The target is a mean nearest-neighbour distance of 1.5099 Å for CdCO3 (R-3c), with a tolerance of 0.0006 Å. The setting varied is biaxial strain in the (0001) plane. Each run is a CHGNet 0.3.0 calculation in the chgnet package. The choice of setting is limited to 0, +1.5, +3 and +4.5 %.

The search starts at 0 %. The result there is 1.5082 Å. The value so far is too low. It is known that stretching a crystal usually moves its atoms apart. The next setting is therefore +1.5 %. It gives 1.5114 Å. The results for 0 % and +1.5 % lie on either side of 1.5099 Å. These two settings are neighbours, so nothing lies between them. Neither is close enough. +1.5 % comes closest, with 1.5114 Å. Interpolating in a straight line gives about +0.8 %.